**Search for the number of layers that gives WSe2 (R3m) a target band gap**

At which number of layers does WSe2 (R3m) have a band gap of 0.9 eV? A deviation of up to 0.1 eV is accepted. The search uses LDA calculations run in GPAW. Calculations can be performed at 1, 2, 3 and 5 layers and at no other setting.

The first setting is 3 layers. It yields 1.1 eV. The result lies above the target. The direction of change is not yet known. A second run follows at 5 layers. It gives 0.9 eV. This value is within the tolerance around the target of 0.9 eV. The search is complete after two runs.